At which biaxial strain in the (001) plane does the strain normal to the plane of ZrO2 (P4_2/nmc) come to 1.52 %, within 0.10 %? This is determined by calculations with PBE in VASP. The available settings are limited to -3, -1.5, +1.5 and +3 %, and no runs are possible in between.

At -1.5 %, the first calculation yields 0.70 %.

Status: the value is too low. It is known that a crystal that is stretched in a plane usually gets thinner across it. Setting -3 % lies on the side this indicates, and its result is 1.57 %.

This agrees with the target within tolerance, which ends the search.